Which of 10 films with (100) faces that contain oxygen has an electron affinity of 4.552 eV, within 0.100 eV? We calculate the electron affinity with PBE in GPAW, one candidate at a time. The crystal structures used here come from an earlier relaxation with PBEsol. Previous calculations provide the band gap of all candidates, and the following table summarizes them.

| candidate | crystal structure | film | band gap (eV) |
|---|---|---|---|
| TaPO5(100) | – | 10 Å, O at the surface | 2.3 |
| GaPO4(100) | I-4 | 4.9 Å | 3.1 |
| ZnSiO3(100) | C2/m | 11.8 Å | 1.6 |
| ZnO(100) | P4_2/mnm | 8.3 Å | 1.1 |
| HfO2(100) | P4_2/nmc | 14.2 Å | 3.8 |
| MgHfTiO5(100) | C2/m | 10.0 Å | 2.6 |
| ZrTiO4(100) | Pmn2_1 | 5.8 Å | 4.0 |
| Ta3P3Se2O13(100) | – | 10 Å, Se at the surface | 0.7 |
| SiGeSn2O8(100) | Cmm2 | 9.6 Å | 1.0 |
| ZrHfO4(100) | Pmmn | 7.1 Å | 3.5 |

The choice of the next candidate follows a trend seen in earlier results for films with (100) faces that contain oxygen: a larger band gap mostly comes with a smaller electron affinity.

The first candidate is HfO2(100), and its electron affinity comes out as 1.845 eV.

This result is too low, so we turn to a crystal with a smaller band gap: ZnO(100), whose band gap is 1.1 eV. It gives 4.429 eV.

Drawing a straight line through the two latest results, we expect the target at a band gap of roughly 1.0 eV. SiGeSn2O8(100), with 1.0 eV, lies nearest among the rest. It yields 6.018 eV.

This search does not reach its target of 4.552 eV. After three runs, the results and the guiding rule confine the band gap of the wanted crystal to values between 1.0 eV and 1.1 eV, a range that no untried candidate occupies. The value nearest to it is 4.429 eV, obtained for ZnO(100).